Among 10 crystals that contain gallium, the aim is a bulk modulus of 54.08 GPa (tolerance 4.00 GPa). Candidates are calculated one by one using PBE+D3 in CP2K.

Previous calculations provide the following values of volume per atom for the candidates:

\begin{tabular}{lrr}
\hline
candidate & structure & volume per atom (Å³) \\
\hline
AlGa2BiAs2 & I-4m2 & 26.23 \\
Ga2TeSe & R3m & 28.18 \\
GaIn2Sb3 & P3m1 & 33.91 \\
GaAlP2 & P4/mmm & 16.46 \\
Al5GaAsPN4 & P3 & 13.86 \\
GaH3 & Fd-3m & 12.46 \\
Ga4SbP3 & P-43m & 22.72 \\
Ga2SeS & P-6m2 & 23.64 \\
GaN & zinc blende & 11.71 \\
GaInAs2 & P-4m2 & 26.28 \\
\hline
\end{tabular}

For crystals that contain gallium, a lower bulk modulus has mostly been found together with a larger volume per atom, and the selection relies on this.

1. For Ga4SbP3, the first candidate, the bulk modulus comes out as 68.52 GPa.
2. This is too high, so a crystal with a larger volume per atom follows: AlGa2BiAs2, with 26.23 Å³. It gives 55.32 GPa.

With the target of 54.08 GPa met, this crystal is the one sought, found after two runs.